For ZrHf (WC type), the biaxial strain in the (0001) plane is varied until the maximum zone-centre phonon frequency without LO shift comes to 135.51 cm⁻¹, within 0.90 cm⁻¹. The calculations use PBEsol in VASP. The choice of setting is restricted to -4.5, -3, -1.5 and 0 %.

The search begins at −3 %, which gives 146.55 cm⁻¹. This is above the target. One run does not show which way to go, so a second run is made at 0 %. It gives 135.19 cm⁻¹. This is within the tolerance, and the search ends after two runs.